Which of the crystals of space group R-3m that contain oxygen has the wanted band gap?

Which crystal has a band gap of 1.961 eV, within 0.200 eV? There are 13 crystals of space group R-3m that contain oxygen to choose from. We calculate the band gap for one at a time, with revTPSS in VASP 6.6.1. The atomic positions and cells had already been relaxed with r2SCAN.

The mean atomic mass of each candidate is already known. It is listed below.

```
candidate   mean atomic mass (u)
Sc3Zn2AlO8                  30.0
B6O                         11.6
CuRhO2                      49.6
Zn2AlIn3O8                  45.0
Zn2AlGa3O8                  35.4
Mg2ZnCdO4                   36.3
Ca3As2O8                    30.6
AlCuO2                      30.6
Hf5NO4                      97.0
Sr3Ta2O8                    57.9
Ca3P2O8                     23.9
VGaO2                       38.2
Ga6O                        62.0
```

To choose, we look at earlier results for crystals of space group R-3m that contain oxygen. There, a smaller band gap mostly goes with a higher mean atomic mass.

For CuRhO2, the first candidate, we get 0.793 eV. We are too low. A crystal with a lower mean atomic mass should help. Mg2ZnCdO4 has 36.3 u and gives 1.820 eV. This crystal is the one we were looking for.